## Matching a target band gap within crystals of three elements

Goal: among 12 crystals of three elements, find one whose band gap is 0.42 eV, allowing 0.09 eV either way. We run HSE03 in VASP for one candidate at a time. We relaxed the structures with PBE+D3(BJ) first and then ran the calculations on them.

Known mean atomic mass of the candidates:

\begin{tabular}{lrr}
\hline
candidate & structure & mean atomic mass (u) \\
\hline
TaSbCl8 & P2 & 58.6 \\
ZnPbSe2 & R3m & 107.6 \\
Al2SeS & R3m & 41.2 \\
SiSeS & P3m1 & 46.4 \\
Mo2Se3S & P3m1 & 76.8 \\
GaInSe2 & P-6m2 & 85.6 \\
ZrHfCl8 & P2 & 55.3 \\
GeSn3Se8 & P-3m1 & 88.4 \\
YTaCl8 & P2 & 55.3 \\
HfPtSe4 & P2/m & 114.9 \\
PtSn2S6 & P-3m1 & 69.4 \\
CdSnS3 & R-3 & 65.5 \\
\hline
\end{tabular}

The choice is guided by a trend seen in earlier results for crystals of three elements: the ones with a higher mean atomic mass mostly have a smaller band gap.

The first candidate, GaInSe2, gives 1.11 eV. The result is above the target, so we move to a higher mean atomic mass and try GeSn3Se8, at 88.4 u. It gives 0.51 eV. The result falls inside the tolerance, so this crystal is the one we were after.